The goal is to find, among 8 crystals of space group P-43m, a crystal whose effective hole mass is 0.698 mₑ to within 0.020 mₑ. The effective hole mass was computed with mBJ in VASP 6.6.1, candidate by candidate. For the geometries, I used structures that had already been relaxed with r2SCAN, a different method. Here is the band gap for each candidate, taken from earlier calculations:

| candidate | band gap (eV) |
|---|---|
| Ga3AlAs4 | 1.75 |
| In4SbP3 | 0.78 |
| Y2Mg3Sb4 | 1.47 |
| In4Sb3P | 0.37 |
| Y2Mg3As4 | 1.85 |
| Y2Mg3P4 | 2.02 |
| Y2Mg3Bi4 | 1.34 |
| Ga3InSb4 | 0.50 |

Looking at earlier results for crystals of space group P-43m, those with a larger band gap tend to have a larger effective hole mass. I used that to pick candidates.

The first candidate is Y2Mg3Sb4, and its effective hole mass comes out at 0.460 mₑ. Since the result is below the target, I picked a crystal with a larger band gap, Y2Mg3P4 with 2.02 eV, and got 0.709 mₑ. This one meets the target of 0.698 mₑ, so the search ends here after two runs.